Biaxial strain in the (010) plane as a means of fixing the volume per atom of InPd2Sb (Pmma)

Aim: to find the biaxial strain in the (010) plane at which the volume per atom of InPd2Sb (Pmma) reaches 20.497 Å³, within 0.030 Å³. Method: PBE calculations in VASP 6.6.1. No setting other than -2, -1, 0, +1 and +2 % can be used in the runs.

At 0 % the first result is 20.831 Å³. The current result is too high. It is known that stretching a crystal usually gives it more volume, so the search moves to -2 %, where the value is 20.512 Å³. With this result inside the tolerance, the search is concluded.